**Control of density in Nb2O5 (C2/m) by strain along [001] under uniaxial stress**

The task is to find the strain along [001] under uniaxial stress at which Nb2O5 (C2/m) has a density of 4.528 g/cm³, to within 0.004 g/cm³. Calculations with r2SCAN, run in the unnamed code, are used for this. Calculations are available only at the following settings: -3, -2, -1 and 0 %.

At 0 %, the starting point, the result is 4.496 g/cm³. The current value is too low, and stretching a crystal usually lowers its density. Accordingly, -1 % is chosen next. It gives 4.525 g/cm³. The target is reached within the tolerance after two runs, and the search ends here.